Screening crystals of the CsCl type by entropy at 298 K

The question here is which of 13 crystals of the CsCl type has an entropy at 298 K of 20.8 J/(K·mol of atoms), within 0.8 J/(K·mol of atoms). We calculate the entropy at 298 K one candidate at a time, with PET-OMAD-S in UPET. Earlier calculations give the mean nearest-neighbour distance of all candidates, collected in the following table.

| candidate | mean nearest-neighbour distance (Å) |
|---|---|
| VW | 2.643 |
| CsCl | 3.519 |
| ScCu | 2.779 |
| YAu | 3.072 |
| ScRh | 2.757 |
| BeAu | 2.537 |
| InNi | 2.686 |
| YAg | 3.101 |
| LuZn | 2.967 |
| ScZn | 2.858 |
| YCu | 2.965 |
| NbV | 2.707 |
| MnSi | 2.397 |

Earlier results for crystals of the CsCl type show that those with a larger mean nearest-neighbour distance mostly have a higher entropy at 298 K. This guides which candidate to try next. First up is YCu. The calculation gives an entropy at 298 K of 42.5 J/(K·mol of atoms). The result is above the target. Next is MnSi, whose mean nearest-neighbour distance is smaller at 2.397 Å, and it comes out at 20.7 J/(K·mol of atoms). This crystal meets the target within the tolerance. The search took two runs in total.